**Determination of the isotropic strain at which Se (P3_121) attains a prescribed minimum direct gap**

For Se (P3_121), the isotropic strain is sought at which the minimum direct gap amounts to 1.24 eV, with a tolerance of 0.01 eV. Calculations with PBE in the unnamed code serve to find it. The settings open to calculation are restricted to 0, +0.51, +0.71 and +5.55 %.

A first calculation is made at +0.71 %, giving 1.19 eV. Because the value is too low and the direction of the required change is not yet known, a second calculation is performed at 0 %. The result is 1.23 eV. This value lies within the tolerance of the target, so the search is concluded after two runs.